Candidates among crystals of space group P2_1/c that contain oxygen for a set Young's modulus

MACE-MPA-0 calculations in MACE 0.3.16 are run on 10 crystals of space group P2_1/c that contain oxygen, one at a time, until one shows a Young's modulus of 231 GPa within 5 GPa.

Each candidate's volume per atom is already available from earlier calculations, as shown here.

```
candidate  volume per atom (Å³)
SrMgO4                    12.54
CaLa2TiO6                 13.81
SrSc2ZrO6                 15.17
La2ScAlO6                 12.29
TaVO4                     11.54
La2ScInO6                 13.96
Ca2SiO4                   13.99
La2ScGaO6                 12.84
BaZrAl2O6                 14.26
SiAs2O7                   11.25
```

Earlier calculations on crystals of space group P2_1/c that contain oxygen show volumes per atom and Young's moduli mostly moving in opposite directions: a larger volume per atom tends to come with a lower Young's modulus. The search relies on this.

We begin with TaVO4. Its Young's modulus comes out as 242 GPa. To bring the value down, the next choice has a larger volume per atom: La2ScAlO6, with 12.29 Å³, giving 232 GPa. This crystal is the one that was looked for, so the search ends after two runs.